A chosen maximum atomic spin moment for FePt (R-3m), reached by varying the biaxial strain in the (0001) plane

The question is at what biaxial strain in the (0001) plane the maximum atomic spin moment of FePt (R-3m) equals 2.38 μB, give or take 0.01 μB. Each run is a PBEsol calculation in the unnamed plane-wave code. Calculations can be done at -3, -2, -1 and 0 % and at no other setting.

Run one is at −3 % and yields 2.26 μB. Too low on the first run, at the edge of the range. Only one direction is left to search. With −1 %, the result is 2.42 μB. Now the target is bracketed by −3 % and −1 %. A run at −2 % gives 2.35 μB. Between −2 % and −1 % there are no other settings, and the target of 2.38 μB lies between their results. Neither result is within the tolerance, so no setting fits. The best we have is −2 %, giving 2.35 μB. A linear estimate places the target near −1.6 %.

Every calculation mentioned above appears below, in running order.

```
strain (%)  max. spin moment of an atom (μB)
−3                                      2.26
−1                                      2.42
−2                                      2.35
```